At which biaxial strain in the (0001) plane does the volume per atom of MgBr2 (CdI2 type) equal 26.164 Å³, within 0.040 Å³? PBE+D3(BJ) calculations in GPAW are used to answer this. Runs are available at -1, -0.5, 0, +0.5 and +1 % and at no intermediate or further settings.

A first run at 0 % results in 26.351 Å³. It is known that stretching a crystal usually gives it more volume. With the current value too high, this points to -0.5 % as the next setting. The run gave 26.166 Å³. The result is within the tolerance, which ends the search. In total, two runs were needed.